We wish to know the share of Ba replaced by Sr at which the density of BaPb (Cmcm) comes to 6.516 g/cm³, give or take 0.007 g/cm³. Calculations with PET-OMat-S, carried out in UPET, will settle the question. We are restricted to the settings 0, 25, 50, 75 and 100 %, since runs are possible at these and at no others.

Starting at 50 %, the result is 6.569 g/cm³. Since the result is too high and its trend is not yet known, a second calculation is carried out at 25 %, giving 6.615 g/cm³. From a linear estimate, about 79 % should hit the target. The closest available setting is 75 %, and its result is 6.547 g/cm³. A straight line through the last two runs reaches the target at about 98 %. The nearest available setting is 100 %, which gives 6.518 g/cm³. This meets the target of 6.516 g/cm³ within the tolerance, and the search ends after four runs.